Find the biaxial strain in the (001) plane that brings the mean nearest-neighbour distance of TiNiSi2 (P4/mmm) to 2.576 Å within 0.001 Å. Calculations use r2SCAN in VASP. The available settings are -3, -1.5, 0, +1.5 and +3 %. Runs cannot be performed anywhere else.

We start at 0 % and obtain 2.582 Å. So far the result is too high, and stretching a crystal usually moves its atoms apart. This points to -3 %, where we obtain 2.570 Å.

A straight line through the last two runs reaches the target at about -1.5 %. The nearest available setting is -1.5 %, which gives 2.576 Å. The result agrees with the target of 2.576 Å within the tolerance, so no further runs are needed.